Calculations with PBE, carried out in GPAW, are used to find the pressure that brings the density of Rb5ICl4 (P4/mmm) to 3.044 g/cm³, within 0.020 g/cm³. Of all possible settings, only 0, 0.5, 1 and 1.5 GPa are covered by calculations.

At 0 GPa, the starting point, the result is 2.931 g/cm³.
Given that pressure raises the density, and that the present result is too low, the search continues with 0.5 GPa. The value there is 3.051 g/cm³.
The search is complete after two runs, since the result lies within the tolerance.